## Adjusting the biaxial strain in the (001) plane until Rb3KNi2O4 (Amm2) has the required density

Goal: find the biaxial strain in the (001) plane at which Rb3KNi2O4 (Amm2) has a density of 3.587 g/cm³ (±0.010 g/cm³). All runs used SevenNet-l3i5 in SevenNet 0.13.0. Runs are only available at -2.4, -1.2, 0, +1.2 and +2.4 %.

Starting at 0 %: 3.464 g/cm³. Stretching a crystal usually lowers its density. With the current value too low, that points to −1.2 %, and the run there gives 3.524 g/cm³. A linear estimate from the last two runs points to about −2.5 %, so I ran the nearest setting, −2.4 %: 3.584 g/cm³. That is within the tolerance, so the search stops here.